This search asks at which pressure Ta (bcc) reaches a density of 16.695 g/cm³, within 0.030 g/cm³. GPAW 26.7.0 with r2SCAN supplies the values. Only the settings 0, 2, 4, 6 and 8 GPa are available for a run, and the search stays within them.

The first run, at 0 GPa, gives 16.535 g/cm³.

The current result is too low. Since pressure raises the density, the next run moves to 2 GPa, which gives 16.697 g/cm³. With this value inside the tolerance, no further run is needed.